Which biaxial strain in the (010) plane brings Zn3CdTe2S2 (Cmm2) to the set in-plane stress

Goal: find the biaxial strain in the (010) plane at which the in-plane stress of Zn3CdTe2S2 (Cmm2) reaches 1.1 GPa, within 0.3 GPa. Calculations with Stillinger-Weber in LAMMPS answer this. Possible settings: -2, -1, +1 and +2 % only.

First run at -1 % gives -1.3 GPa. More stretching needs more tensile stress. With the current value too low, that points to +1 %, which gives 1.2 GPa. Target reached within the tolerance after two runs, so no further runs are needed.